Among 10 chlorine-doped crystals, the goal is a change in volume per atom of 3.623 %, within 0.300 %. Candidates are calculated individually with r2SCAN using VASP. The table below lists the distance to the site's neighbours of each candidate, as known from earlier calculations.

\begin{tabular}{lrrr}
\hline
candidate & crystal structure & defect & mean distance to neighbours (Å) \\
\hline
Zr3TiO8 & I-42m & Cl-doped, cell of 24 atoms & 2.589 \\
TiMoP2 & Imm2 & Cl-doped, cell of 36 atoms & 2.537 \\
AlMoB & Cmcm & Cl-doped, cell of 30 atoms & 2.171 \\
Zn3CdTe2Se2 & Pm & Cl-doped, cell of 32 atoms & 2.754 \\
HfTiO4 & P-42\_1m & Cl-doped, cell of 24 atoms & 2.456 \\
LiNO3 & R-3c & Cl-doped, cell of 30 atoms & 2.177 \\
Nb4Ag2O11 & R3c & Cl-doped, cell of 34 atoms & 2.601 \\
Ca3PbO & Pm-3m & Cl-doped, cell of 35 atoms & 2.679 \\
ZrSiS & P4/nmm & Cl-doped, cell of 24 atoms & 2.771 \\
Sr2NbAlO6 & Fm-3m & Cl-doped, cell of 40 atoms & 2.260 \\
\hline
\end{tabular}

Earlier results show that, for chlorine-doped crystals, those with a larger distance to the site's neighbours mostly have a smaller change in volume per atom. The choice of candidates follows this. Starting with Cl-doped AlMoB, the calculated change in volume per atom is 5.206 %. Since the result is too high, I moved to a crystal with a larger distance to the site's neighbours, namely Cl-doped Sr2NbAlO6 (2.260 Å), which gives 3.559 %. That is within tolerance, so this crystal is the answer to the search.